Searching films that contain magnesium for a desired electron affinity

Using r2SCAN in VASP 6.6.1, we went through 11 films that contain magnesium one candidate at a time, looking for one with an electron affinity of 2.9 eV, within 0.1 eV. We start from the band gap values of the candidates, which earlier calculations have already provided.

\begin{tabular}{lrrr}
\hline
candidate & crystal structure & film & band gap (eV) \\
\hline
SrMgSe2(110) & P4/mmm & 8.9 Å & 1.5 \\
LiMgAs(110) & half-Heusler & 6.6 Å & 1.6 \\
MgHg2Te3(100) & I-4m2 & 6.9 Å & 1.3 \\
MgTe(110) & zinc blende & 9.2 Å & 3.2 \\
MgInBr3(001) & Pnma & 22.7 Å & 2.3 \\
MgSiAs2(110) & I-42d & 10.5 Å & 1.2 \\
Mg2C(110) & antifluorite & 7.7 Å & 0.5 \\
Li2MgZrO4(100) & I-4m2 & 6.3 Å & 3.4 \\
MgPbTeSe(11-20) & R3m & 4.3 Å & 2.3 \\
MgHg2Te2S(11-20) & P3m1 & 8.9 Å & 1.4 \\
Mg5ZnO6(010) & Cmmm & 12.7 Å & 3.0 \\
\hline
\end{tabular}

Earlier results for films that contain magnesium show that those with a larger band gap mostly have a smaller electron affinity, and we use this to guide the choice among them. The first candidate is MgHg2Te3(100), with an electron affinity of 4.0 eV. The result exceeds the target, which points to a larger band gap. We therefore take MgInBr3(001) (2.3 eV) and obtain 3.6 eV. The value lies above the target, so we move to MgTe(110), whose larger band gap of 3.2 eV should help. It gives 2.9 eV. The result falls within the tolerance, so this is the crystal the search was after.